The question is which of 10 crystals of the NiAs type reaches a Fermi velocity of 8.477 ×10⁵ m/s within 0.200 ×10⁵ m/s. Calculations with LDA in GPAW address one candidate at a time. Before these calculations, all structures had been relaxed with PBEsol. Candidates, with mean atomic mass as already known:

```
candidate  mean atomic mass (u)
MnS                       43.50
MoP                       63.46
InSe                      96.90
FePd                      81.13
MnAs                      64.93
AuSn                     157.84
MoN                       54.98
PdTe                     117.01
MoC                       53.98
PdBi                     157.70
```

For crystals of the NiAs type, earlier results indicate that mean atomic masses and Fermi velocities mostly rise together. Candidates are chosen accordingly.

The first candidate is PdTe, with a Fermi velocity of 5.995 ×10⁵ m/s.

Below target. PdBi, whose mean atomic mass is higher at 157.70 u, gives 8.524 ×10⁵ m/s.

This crystal matches the target of 8.477 ×10⁵ m/s. The search ends after two runs.